### Screening crystals that contain manganese for a target maximum atomic spin moment

Among 9 crystals that contain manganese, the search looks for one with a maximum atomic spin moment of 2.58 μB, within 0.04 μB. Each candidate is calculated separately with LDA in FLEUR MaX-R8.1. Before these calculations, all structures had been relaxed with rev-vdW-DF2.

For each candidate, the density of states near the Fermi level is already known from earlier calculations:

```json
[
  {"candidate": "MnNiS2 (R3m)", "DOS within 0.2 eV of the Fermi level (states/eV per atom)": 0.782},
  {"candidate": "MnSnS3 (R3m)", "DOS within 0.2 eV of the Fermi level (states/eV per atom)": 0.466},
  {"candidate": "MnFeSe2 (P-4m2)", "DOS within 0.2 eV of the Fermi level (states/eV per atom)": 1.000},
  {"candidate": "MnNiTe2 (R3m)", "DOS within 0.2 eV of the Fermi level (states/eV per atom)": 0.504},
  {"candidate": "MnNiSe2 (R3m)", "DOS within 0.2 eV of the Fermi level (states/eV per atom)": 0.603},
  {"candidate": "Mn2Ge2O5 (P-3m1)", "DOS within 0.2 eV of the Fermi level (states/eV per atom)": 0.469},
  {"candidate": "MnSeS (P2/m)", "DOS within 0.2 eV of the Fermi level (states/eV per atom)": 0.644},
  {"candidate": "Mn2BiP2 (P6_3/mmc)", "DOS within 0.2 eV of the Fermi level (states/eV per atom)": 0.824},
  {"candidate": "Mn2SbP2 (P6_3/mmc)", "DOS within 0.2 eV of the Fermi level (states/eV per atom)": 0.758}
]
```

Among crystals that contain manganese, a higher density of states near the Fermi level mostly goes with a smaller maximum atomic spin moment, according to earlier results. This guides the choice of candidates. The first candidate is MnFeSe2, with a maximum atomic spin moment of 1.47 μB. To raise the result, the search moves to a lower density of states near the Fermi level, choosing MnNiSe2 (0.603 states/eV per atom). Its result is 2.87 μB. A straight line through the last two results puts the target at a density of states near the Fermi level of about 0.685 states/eV per atom. Of the remaining candidates, MnSeS comes nearest, at 0.644 states/eV per atom, and gives 2.56 μB. That is within the tolerance, which ends the search with this crystal.